Calculations with PBEsol in VASP 6.6.1 were used to determine the biaxial strain in the (11-20) plane at which AlGa2As2P (P3m1) attains an in-plane stress of -2.488 GPa, within 0.200 GPa. Only the settings -1.5, -0.75, +0.75 and +1.5 % are accessible in the present set of runs.

We started at -0.75 %, which gives -1.216 GPa.

At this stage the result was too high. It is known that more stretching needs more tensile stress, so -1.5 % was chosen next, giving -2.465 GPa. Since this result is within the tolerance, no further runs were needed. In total, the search took two runs.